The task is to find the pressure at which La2ScFeO6 (P4/mmm) has a lattice parameter c of 7.75 Å, within 0.01 Å. For this, calculations are made with PBEsol in VASP. Runs are restricted to a fixed set of settings, namely 0, 5, 10 and 20 GPa.

To begin with, a calculation is made at 5 GPa. It gives 7.68 Å.

So far the result is too low. It is known that pressure usually shortens the lattice parameters. Accordingly, 0 GPa is tried next, and 7.75 Å is obtained. The required accuracy has been reached, and the search is finished with two runs.